Choosing the strain along [111] under uniaxial stress that gives BaZrO3 (cubic perovskite) a target volume per atom

The volume per atom of BaZrO3 (cubic perovskite) is to be brought to 14.41 Å³, within 0.02 Å³, by choosing the strain along [111] under uniaxial stress. Calculations use LDA in Quantum ESPRESSO. Only the settings -2.4, -1.2, 0, +1.2 and +2.4 % are available for calculation.

The first run, at −1.2 %, gives 14.25 Å³. The last result was too low. The relevant physical fact is that stretching a crystal usually gives it more volume. Accordingly, 0 % was chosen next. This run gave 14.33 Å³.

The last two runs, joined by a straight line, point to about +1.2 %. The closest available setting, +1.2 %, gives 14.40 Å³. This run at +1.2 % gives 14.40 Å³, which meets the target of 14.41 Å³. The search took three runs.

The table below summarizes the runs described above in their original sequence.

| strain (%) | volume per atom (Å³) |
|---|---|
| −1.2 | 14.25 |
| 0 | 14.33 |
| 1.2 | 14.40 |